The target is a volume per atom of 21.545 Å³ for ScSi4Sn3 (Pm-3m), with a tolerance of 0.050 Å³. The setting varied is the biaxial strain in the (001) plane. Each run uses PBEsol in SIESTA. Runs were possible only at the settings -1.5, -0.75, 0, +0.75 and +1.5 %.

At 0 %, the calculation yields 21.822 Å³. The value obtained so far is too high. Since stretching a crystal usually gives it more volume, the search moves to -0.75 %. This run gives 21.553 Å³. This is close enough to the target value of 21.545 Å³. The search therefore ends.